## Bulk modulus across crystals that contain indium: locating a wanted value

The task is to find which of 11 crystals that contain indium has a bulk modulus of 109 GPa, within 2 GPa. The bulk modulus is calculated for one candidate at a time with PET-OMAD-S in UPET. For each candidate, the formation energy is already available from earlier calculations. The values are as follows.

| candidate | structure | formation energy (eV/atom) |
|---|---|---|
| InRuPb | Imma | 0.22 |
| Ti4Al3In | Cmmm | -0.35 |
| GaInCdTe4 | I-4 | -0.33 |
| In5As2P3 | R3m | -0.20 |
| Al3In3As2P4 | Cm | -0.34 |
| Al2GaIn3N6 | P31m | -0.51 |
| Ga5In2Sb5P2 | Cm | -0.13 |
| LaIn3Si2 | P6/mmm | 0.02 |
| Al2In3P4N | R3m | -0.28 |
| AlGa4In3As8 | Pm | -0.27 |
| Lu3In2Pt3Sn | Amm2 | -1.00 |

Earlier results for crystals that contain indium show that those with a higher formation energy mostly have a lower bulk modulus. This guides which candidate to try next.

Our first calculation, for Al2GaIn3N6, gives a bulk modulus of 156 GPa. The result is above the target. We move to a crystal with a higher formation energy, Ga5In2Sb5P2 at -0.13 eV/atom, and obtain 51 GPa. Fitting a straight line to the last two results places the target at a formation energy of about -0.34 eV/atom. Al3In3As2P4, at -0.34 eV/atom, is the closest of those left, and its result is 68 GPa. The result is below the target. We move to a crystal with a lower formation energy, Ti4Al3In at -0.35 eV/atom, and obtain 109 GPa. Its result is within the tolerance, so the search stops here with this crystal as the answer.